The question addressed here is the biaxial strain in the (001) plane needed for the volume per atom of TiVO4 (I-4m2) to reach 11.46 Å³ within 0.01 Å³. It is answered by PBE calculations run in the unnamed code. Calculations are available only at 0, +1.2, +2.4 and +3.6 %.

The initial run is made at 0 % and gives 11.31 Å³.

So far the value is too low. It is known that stretching a crystal usually gives it more volume. The next run accordingly used +2.4 % and obtained 11.46 Å³. This lies within the tolerance, and the search ends after two runs.